The aim is the share of P replaced by As that brings the bulk modulus of AlP (wurtzite) to 66.9 GPa, within 0.1 GPa. Calculations with PET-OMat-S in UPET 0.3.1 answer this. The accessible settings are limited to 0, 33.3, 66.7, 83.3 and 100 %.

Starting at 0 %, the result is 83.1 GPa. The value from the first run, made at an extreme setting, exceeds the target. The search therefore moves to the settings on one side, starting with 33.3 %, which gives 77.2 GPa. The step was in the right direction but too short. Going further, to 66.7 %, gives 71.4 GPa. A linear estimate from the last two runs puts the target at about 93 %. The nearest setting available is 100 %, which gives 67.0 GPa. This lies within tolerance, so the search stops after four runs.